Using MACE-MPA-0+D3(BJ) in MACE, we calculate the bulk modulus of 14 crystals of space group Pm that contain sulfur one at a time until we find one that reaches 69.05 GPa within 2.00 GPa.

The following table summarises the volume per atom for all candidates, as obtained in earlier calculations.

```
candidate,volume per atom (Å³)
Zn4CdHgS6,21.38
ZrHfTi2S8,18.38
Ba2C2S2IN2Cl,25.96
AlInSeS,25.67
Al3GaIn4Se4S4,25.72
Ga4Te2SeS,26.13
Bi2Sb2Te5S,31.68
HfSnSe2S2,23.84
In4TeSe2S,30.58
Zn2CdHgSeS3,23.20
Zn5HgS6,20.48
ZnCd4HgS6,24.35
Zn2CdHgSe2S2,24.07
Bi2Sb6Te6Se5S,29.24
```

Since earlier results for crystals of space group Pm that contain sulfur mostly pair a larger volume per atom with a lower bulk modulus, we can use the volume per atom to steer the search among these candidates.

The search opens with Ga4Te2SeS, whose calculated bulk modulus is 34.91 GPa. Since the value is too low, the search turns to a smaller volume per atom, choosing Zn5HgS6 (20.48 Å³). It gives 74.04 GPa. A straight line through the last two results puts the target at a volume per atom of about 21.20 Å³. Of the crystals left, Zn4CdHgS6 comes nearest, with 21.38 Å³, and it gives 70.12 GPa. This crystal thus meets the target of 69.05 GPa within the tolerance, and the search is complete after three runs.